Using LAMMPS at the rigid-ion Morse level, we search for the biaxial strain in the (001) plane at which the mean nearest-neighbour distance of Ca4Al6O13 (I-43m) equals 1.848 Å within 0.001 Å. The set of settings at which runs were possible comprises -3, -2, -1 and 0 % and no others.

The search starts at 0 % and returns 1.851 Å. The current value is too high. As stretching a crystal usually moves its atoms apart, the appropriate next setting is −1 %, for which the calculation returned 1.848 Å. The result agrees with the target of 1.848 Å within the tolerance, which concludes the search.